For ScB2 (P6/mmm), the pressure is varied until the volume per atom comes to 8.976 Å³ within 0.040 Å³. Runs use GPAW 26.7.0 with LDA. Each run must use one of the following settings: 0, 5, 10, 15 and 20 GPa.

At 0 GPa, the first calculation gives 9.567 Å³. The value is too high, and pressure lowers the volume per atom. The next setting is therefore 5 GPa, with a result of 9.352 Å³. A straight line through the last two runs reaches the target at about 13.7 GPa. The nearest available setting, 15 GPa, gives 8.981 Å³. With this result inside the tolerance, the search for 8.976 Å³ is complete.